We calculate the density of Al8CuPtIr2 (C222) with PBEsol in GPAW 26.7.0 at several values of the strain along [001] under uniaxial stress, and stop when it reaches 7.597 g/cm³ within 0.006 g/cm³. At present the workflow accepts just the settings -1.2, 0, +1.2 and +2.4 %.

We start at +1.2 % and get 7.609 g/cm³.

The current value is too high, and stretching a crystal usually lowers its density. The next run therefore uses +2.4 % and returns 7.579 g/cm³.

Neither +1.2 % nor +2.4 % reaches the tolerance, although 7.597 g/cm³ lies between their results. The search therefore stops with +1.2 % as the nearest setting, giving 7.609 g/cm³, and estimates by a straight line that the target falls at about +1.7 %.